The aim is to identify which of 12 crystals that contain platinum has a volume per atom of 14.8 Å³, within 0.3 Å³. The volume per atom is calculated for one candidate at a time, using PET-OMat-S in UPET 0.3.1.

The known values of mean atomic mass for the candidates are given below.

\begin{tabular}{lrr}
\hline
candidate & structure & mean atomic mass (u) \\
\hline
CoPd4PtGe3 & Pm & 99.73 \\
AlCu3Pt & R3m & 82.54 \\
PtIrSiGe & Pmn2\_1 & 122.00 \\
AlNiPt & P3m1 & 93.58 \\
Mn2Ni5Pt & Pmmm & 74.80 \\
ScZrPt4 & F-43m & 152.75 \\
AgPt & R-3m & 151.48 \\
ZrCo6Pt4Si2 & P-6m2 & 98.56 \\
TaPt3 & Cu3Au type & 191.55 \\
LuIn2Pt & P4/mmm & 149.92 \\
GaCu6Pt & P4/mmm & 80.76 \\
LaPtSb & half-Heusler & 151.92 \\
\hline
\end{tabular}

Among crystals that contain platinum, a higher mean atomic mass has mostly been found together with a larger volume per atom in earlier results, and the search is directed accordingly.

For GaCu6Pt, the first crystal considered, the calculation gives 12.7 Å³.

As the result is too low, a candidate with a higher mean atomic mass is taken next. For CoPd4PtGe3 (99.73 u), the calculation gives 14.9 Å³.

With this result the search is complete after two runs. The crystal matches 14.8 Å³ within the tolerance.